Using the strain along [0001] under uniaxial stress to reach a target density for InAlN2 (P3m1)

The task: find the strain along [0001] under uniaxial stress at which InAlN2 (P3m1) has a density of 5.29 g/cm³, give or take 0.01 g/cm³. Calculations with MACE-MPA-0, run in MACE 0.3.16, will answer it. In this tutorial, the only settings we can run are -1.5, 0, +1.5 and +3 %.

Our first try is at 0 %, and it gives 5.33 g/cm³. So far the value is too high. Since stretching a crystal usually lowers its density, the next setting should lie on the side this points to, so we try +3 %. It gives 5.25 g/cm³. Using a straight line through the two latest results, the estimate is about +1.5 %. The closest setting we can use is +1.5 %, and it yields 5.29 g/cm³. We are now within the tolerance, which ends the search after three runs.